Finding the share of Zn replaced by Mg that gives KZn4AsO3 (P-6m2) a set density

Target: a density of 3.010 g/cm³ for KZn4AsO3 (P-6m2), within 0.100 g/cm³. Calculations with SevenNet-0 in SevenNet 0.13.0 search over share of Zn replaced by Mg. Available settings for runs: 0, 25, 50, 75 and 100 %, and none in between.

Run one: 25 %, with 3.930 g/cm³. This is above the target. To find the direction, a second run follows at 0 %, giving 4.447 g/cm³.

A straight line through the last two runs reaches the target at about 69 %. The nearest available setting, 75 %, gives 2.976 g/cm³. The result lies within tolerance, and the search is complete after three runs.